Finding a wanted effective hole mass among crystals that contain phosphorus

The task is to identify, from 12 crystals that contain phosphorus, a crystal whose effective hole mass equals 1.21 mₑ within 0.01 mₑ. I proceed candidate by candidate, calculating the effective hole mass with SCAN in VASP 6.6.1. The following table summarises the minimum direct gap of each candidate, taken from calculations carried out earlier.

\begin{tabular}{lr}
\hline
candidate & minimum direct gap (eV) \\
\hline
Al2BP3 (P3m1) & 1.634 \\
InBAsP (Pmn2\_1) & 0.483 \\
AlGa2In2P5 (R3m) & 1.254 \\
GaB3P4 (P-43m) & 0.715 \\
B5As4P (R3m) & 2.903 \\
NaPCO (R3m) & 3.388 \\
Ga5SbAs2P2 (Imm2) & 0.661 \\
AlInP2 (P3m1) & 2.025 \\
Al2InAsP2 (I-4m2) & 2.080 \\
AlIn2SbP2 (Imm2) & 0.580 \\
Si3P4 (P-43m) & 0.789 \\
B5SbAs2P2 (Imm2) & 0.623 \\
\hline
\end{tabular}

For crystals that contain phosphorus, previous results indicate that the effective hole mass is mostly larger when the minimum direct gap is larger. This tells me which candidate to take next.

For AlInP2, the first candidate, I obtain 0.33 mₑ. The result is below the target. Moving to a larger minimum direct gap, I took NaPCO, at 3.388 eV, which gives 1.21 mₑ. I stop here, since this crystal meets the target of 1.21 mₑ.